Searching among crystals of space group Cm for a crystal with a chosen band gap

The question here is which of 13 crystals of space group Cm has a band gap of 2.40 eV, within 0.09 eV. The band gap is calculated for one candidate at a time with LDA in CP2K 2026.2. Before these calculations, the crystal structures had been relaxed with a different method, r2SCAN.

Each candidate's mean atomic mass is already known and serves as a guide. The values are listed below.

```
candidate	mean atomic mass (u)
Ga6As5P	69
ScAlGa4N6	36
GaAl3N4	26
Al4As3P	45
AlGaIn2P4	56
ScAl2Ga2InN6	36
AlGa2InAs3N	65
In6As5P	91
MgZn3Cd2O6	45
Al6As5P	47
Si5C7	19
MgZn7O8	38
Al2GaInN4	37
```

For crystals of space group Cm, a higher mean atomic mass has mostly been found together with a smaller band gap in earlier results. The search uses this to decide which candidate to calculate next.

1. For AlGaIn2P4, the first crystal calculated, the band gap is 0.99 eV.
2. This is too low, so the next candidate should have a lower mean atomic mass. The choice is GaAl3N4, whose mean atomic mass is 26 u, and it gives 3.58 eV.
3. A straight line through the last two results puts the target at a mean atomic mass of about 40 u. Of the remaining candidates, MgZn7O8 comes closest with 38 u, and it gives 0.95 eV.
4. Since the result lies below the target, a crystal with a lower mean atomic mass is taken next: ScAlGa4N6, at 36 u, which gives 2.37 eV.

Since the result lies within the tolerance around the target of 2.40 eV, this crystal is the one sought, and the search is complete.